A target elastic constant C44 among crystals of space group R3m

Among 14 crystals of space group R3m, which reaches an elastic constant C44 of 23.9 GPa to within 3.0 GPa? Calculations with SevenNet at the SevenNet-l3i5 level, one crystal at a time, decide it. The volume per atom of each candidate is known from earlier calculations and listed below.

| candidate | volume per atom (Å³) |
|---|---|
| AgPd2Sn | 17.374 |
| VMoC | 11.919 |
| Mg2ZnCdO4 | 10.724 |
| In5Sb4As | 35.220 |
| Cd5Te2Se2S | 31.599 |
| In5BiSb4 | 37.408 |
| Ga2In2SbAs3 | 28.326 |
| In2CO | 16.979 |
| KNaNb2O6 | 13.364 |
| CoNi2Cu2 | 11.294 |
| Hf2TaNb2C5 | 11.811 |
| MgPbTeSe | 28.374 |
| TaVSiC | 12.643 |
| TiWN | 11.946 |

Earlier results for crystals of space group R3m show that those with a larger volume per atom mostly have a lower elastic constant C44, which guides the choice. We start with Cd5Te2Se2S, which gives 11.4 GPa. Since the value is too low, we pick MgPbTeSe with its smaller volume per atom (28.374 Å³) and obtain 22.6 GPa. The target, 23.9 GPa, is met within tolerance, so the search ends with this crystal after two runs.